Finding the pressure that gives NiAgAsBr (R3m) a chosen density

Below, the pressure is varied for NiAgAsBr (R3m) until its density lies within 0.030 g/cm³ of 6.737 g/cm³. The calculations were done in VASP 6.6.1 with PBE. Keep in mind that runs exist for 0, 1.5, 3, 4.5 and 6 GPa only.

The search begins with a run at 0 GPa. The result is 6.587 g/cm³. At this point the result is too low. It is known that pressure raises the density. The search therefore continues with 3 GPa, and the value becomes 6.915 g/cm³. A straight line through the two latest points meets the target at roughly 1.4 GPa, so the next run is at the nearest available setting, 1.5 GPa. It yields 6.758 g/cm³. The run at 1.5 GPa gives 6.758 g/cm³ and meets the target of 6.737 g/cm³. In total we needed three runs.